### A crystal with a chosen minimum direct gap among crystals that contain silicon

Among 12 crystals that contain silicon, the task is to find one with a minimum direct gap of 0.532 eV, within 0.100 eV. Candidates were run with PW91 in VASP, one by one. The mean nearest-neighbour distance of each candidate is known from earlier calculations and listed below.

```
candidate  structure  mean nearest-neighbour distance (Å)
SiC             P3m1                                 1.90
SiSn            P3m1                                 2.63
Si2SnO6           C2                                 1.67
Si3GeO8         P2/m                                 1.80
Si3SnO8         P2/m                                 1.83
Si3Ge5          P3m1                                 2.42
Si3Ge4Sn       P-4m2                                 2.47
TiCd2SiO6      Fm-3m                                 1.98
SiGeO4          Cmmm                                 1.83
TiSi3O8         P2/m                                 1.81
SiGe            Pmma                                 2.41
MgSiO3          C2/c                                 1.71
```

Within crystals that contain silicon, the mean nearest-neighbour distance and the minimum direct gap have mostly moved in opposite directions in earlier results: a larger mean nearest-neighbour distance, a smaller minimum direct gap. That helps decide where to look.

The first candidate is Si3Ge4Sn, whose minimum direct gap comes out at 0.346 eV. Since the value is too low, the next candidate should have a smaller mean nearest-neighbour distance. That is Si3Ge5, at 2.42 Å, and it yields 0.293 eV. Contrary to the rule of thumb, Si3Ge5 took the value further from the target. The mean nearest-neighbour distance is evidently not the only factor, so the search carries on. Since the value is too low, the next candidate should have a smaller mean nearest-neighbour distance. That is SiGe, at 2.41 Å, and it yields 0.609 eV. That settles it. This crystal is the one looked for, after three runs in total.